## Selecting among crystals that contain cobalt by transverse speed of sound

The aim is a crystal among 11 crystals that contain cobalt whose transverse speed of sound is 2.6 km/s, within 0.1 km/s. The transverse speed of sound is obtained with HSE06 in the unnamed plane-wave code for one candidate after another. Earlier calculations provide the volume per atom of all candidates. They are listed here.

<table>
<tr><th>candidate</th><th>structure</th><th>volume per atom (Å³)</th></tr>
<tr><td>CoIr2Sn3</td><td>Cmmm</td><td>18.6</td></tr>
<tr><td>MnCoRhGe</td><td>F-43m</td><td>13.1</td></tr>
<tr><td>CoGe2</td><td>I4/mmm</td><td>13.7</td></tr>
<tr><td>In4CoPd</td><td>P4/mmm</td><td>20.6</td></tr>
<tr><td>Zn2CdCo6Si3</td><td>Cmmm</td><td>11.4</td></tr>
<tr><td>VCo2Si2</td><td>I4/mmm</td><td>11.9</td></tr>
<tr><td>Co3Pt</td><td>Cu3Au type</td><td>12.7</td></tr>
<tr><td>Al4Co2AgRu</td><td>I4/mmm</td><td>12.7</td></tr>
<tr><td>Ti2Co3PtIr2</td><td>C2/m</td><td>12.9</td></tr>
<tr><td>Co2IrSn3</td><td>Cmmm</td><td>17.5</td></tr>
<tr><td>Al4CoNi2Cu</td><td>Pmmm</td><td>11.9</td></tr>
</table>

Earlier results for crystals that contain cobalt show that those with a larger volume per atom mostly have a lower transverse speed of sound. This trend guided the choice of candidates. The search starts with Ti2Co3PtIr2, which gives 3.5 km/s. Too high, so the search moves to a larger volume per atom. Co2IrSn3, with 17.5 Å³, gives 2.8 km/s. By a straight line through the two latest results, the target lies near a volume per atom of 18.8 Å³. The nearest remaining candidate is CoIr2Sn3, with 18.6 Å³, which gives 2.7 km/s. This is the crystal sought. The search took three runs.